Question: which of 11 crystals of space group R-3 reaches a bulk modulus of 19.82 GPa, within 4.00 GPa? Candidates are taken one by one and calculated with SevenNet-l3i5 in SevenNet. The formation energy of each candidate is known from earlier calculations:

| candidate | formation energy (eV/atom) |
|---|---|
| La2HgSnO6 | -2.2081 |
| La2AlBiO6 | -2.6895 |
| La2HfPbO6 | -2.9439 |
| Li2NbBiS6 | -0.5824 |
| Li8GeO6 | -1.8591 |
| HfZnIn2O6 | -2.0153 |
| Al3GaS6 | -0.8959 |
| ScAlO3 | -3.2152 |
| ZnIn2SnO6 | -1.4745 |
| Lu3AlO6 | -3.5178 |
| Ca2LaRuO6 | -2.3678 |

In previous results for crystals of space group R-3, the bulk modulus is mostly lower when the formation energy is higher. That trend guides which candidate to try.

Candidate 1 is Lu3AlO6. The calculation gives 165.26 GPa.

Above the target. Next is Li2NbBiS6, with a formation energy of -0.5824 eV/atom, which is higher. The calculation gives 21.70 GPa.

This crystal is the one that was looked for, so the search stops here.